The question was which of 10 films that contain oxygen has an ionisation energy of 4.847 eV, within 0.100 eV. The ionisation energy had to be calculated with PBEsol in GPAW for one candidate at a time. Earlier calculations provide the band gap for all of the candidates, which I list here.

| candidate | crystal structure | film | band gap (eV) |
|---|---|---|---|
| YVO4(110) | I4_1/amd | 10.1 Å | 2.7 |
| InCuO2(11-20) | P6_3/mmc | 5.0 Å | 0.3 |
| Sb2O3(001) | Pccn | 8.1 Å | 2.1 |
| ZrSiO4(110) | I4_1/amd | 7.0 Å | 4.2 |
| RbAuO(110) | I4/mmm | 20.9 Å | 1.4 |
| HfGeN2O(010) | Cc | 12.3 Å | 1.9 |
| CaSO4(001) | Cmcm | 14.0 Å | 5.6 |
| CaSeO4(001) | I4_1/a | 8.7 Å | 3.6 |
| HfO2(001) | rutile | 8.0 Å | 3.2 |
| Mg2SnO4(010) | Pbam | 9.8 Å | 3.1 |

Earlier results for films that contain oxygen show that those with a larger band gap mostly have a higher ionisation energy. I used this to guide the choice of candidates. The first calculation, for CaSeO4(001), gave 7.605 eV. That is too high, so I took a crystal with a smaller band gap next: RbAuO(110), with a band gap of 1.4 eV. It gave 3.282 eV. The last two results, taken on a straight line, point to a band gap of about 2.2 eV. With 2.1 eV, Sb2O3(001) comes nearest of the remaining candidates, and its result was 5.786 eV. A linear estimate from the last two results gives a band gap of about 1.8 eV. The closest remaining candidate is HfGeN2O(010), with 1.9 eV, which gave 4.879 eV. This crystal is therefore the one sought, found after four runs.